The electron affinity across films with (11-20) faces: finding a match

Which of 9 films with (11-20) faces has an electron affinity of 4.2 eV, give or take 0.1 eV? To answer this, we calculate the electron affinity of one candidate after another, using PBE in GPAW with local orbitals. The structures entering these calculations come from an earlier relaxation with PBEsol. From earlier calculations we know the band gap of each candidate, and these values are collected in the table that follows.

```
candidate        crystal structure                   film  band gap (eV)
LiTaO3(11-20)                  R3c                 10.3 Å          3.329
Na2YBiS4(11-20)                  –  8 Å, Y at the surface          2.721
Ga2AsP(11-20)                  R3m                  5.9 Å          0.296
TiSi3C4(11-20)                P3m1                  6.3 Å          0.969
Si2Ge3Sn(11-20)               P3m1        4.0 Å, H-capped          2.120
Cd2AsI(11-20)                  R3m                  6.7 Å          1.473
LiAgCl2(11-20)                R-3m                  7.4 Å          2.524
GaAlN2(11-20)                 P3m1                  4.7 Å          1.623
Ga2SbAs(11-20)                 R3m                  4.2 Å          1.317
```

Earlier results for films with (11-20) faces show that those with a larger band gap mostly have a smaller electron affinity, and we use this to guide the choice of candidates.

As a first candidate we take Ga2SbAs(11-20), which gives 3.5 eV.

Because the value is below the target, we look for a smaller band gap and take Ga2AsP(11-20) (0.296 eV). Its result is 4.8 eV.

From the last two results, a linear estimate gives a band gap of roughly 0.767 eV. Among the candidates left, TiSi3C4(11-20) is nearest with 0.969 eV. The result is 3.9 eV.

The results collected so far, read together with the rule behind the search, place the band gap of the wanted crystal between 0.296 eV and 0.969 eV. Since no candidate that remains untried has a band gap in that interval, the search stops here. The nearest value came from TiSi3C4(11-20), which gave 3.9 eV.